Here is a search problem. Which of these 16 crystals that contain phosphorus has an effective hole mass of 0.150 mₑ to within 0.009 mₑ? We answer it with GPAW at the PBEsol+D3(BJ) level, one candidate after another. Before these calculations, the crystal structures had been relaxed with PBEsol.

We start from the band gap of the candidates, which earlier calculations provide:

```json
[
  {"candidate": "Al4In6SbAs8P", "structure": "P1", "band gap (eV)": 0.409},
  {"candidate": "GaP", "structure": "zinc blende", "band gap (eV)": 1.535},
  {"candidate": "Ga2InAsP2", "structure": "Imm2", "band gap (eV)": 0.716},
  {"candidate": "B4SbP3", "structure": "P-43m", "band gap (eV)": 0.798},
  {"candidate": "Al2InP3", "structure": "P3m1", "band gap (eV)": 1.163},
  {"candidate": "NaLaMg4P4", "structure": "P2/m", "band gap (eV)": 0.918},
  {"candidate": "Al2AsP", "structure": "Pmn2_1", "band gap (eV)": 1.526},
  {"candidate": "Al2InAs2P", "structure": "P3m1", "band gap (eV)": 0.863},
  {"candidate": "Ga5InAs3P3", "structure": "Cm", "band gap (eV)": 0.693},
  {"candidate": "SrZn2P2", "structure": "P-3m1", "band gap (eV)": 0.722},
  {"candidate": "Al3AsP2", "structure": "P3m1", "band gap (eV)": 1.248},
  {"candidate": "Al2GaAs2P", "structure": "P3m1", "band gap (eV)": 1.174},
  {"candidate": "Al3GaAsP3", "structure": "Cm", "band gap (eV)": 1.321},
  {"candidate": "AlGa2In2As2P3", "structure": "Cm", "band gap (eV)": 0.873},
  {"candidate": "Na4HgP2", "structure": "R-3m", "band gap (eV)": 0.927},
  {"candidate": "AlGa2In2P5", "structure": "Cm", "band gap (eV)": 1.405}
]
```

To choose the next candidate, we use a trend from earlier results for crystals that contain phosphorus: where the band gap is larger, the effective hole mass is mostly larger too. First up is B4SbP3, with a result of 0.300 mₑ. Since the result exceeds the target, the next candidate has a smaller band gap. This is Ga5InAs3P3 (0.693 eV), which gives 0.152 mₑ. That meets the target: Ga5InAs3P3 gives 0.152 mₑ, close enough to 0.150 mₑ. The search took two runs.